Find the pressure for which the volume per atom of HfMoN2 (P-6m2) equals 10.78 Å³, within 0.02 Å³. The calculations use LAK and run in VASP. Calculations are available only at 0, 3, 6, 9 and 12 GPa.

First, a run at 3 GPa. This gives 11.09 Å³.
The value so far is too high. We know that pressure lowers the volume per atom. So the next setting is 9 GPa, on the side this points to. It gives 10.88 Å³.
A straight line through the last two runs reaches the target at about 11.9 GPa. The nearest setting available is 12 GPa. It gives 10.79 Å³.
That is within the tolerance, and no further run is needed.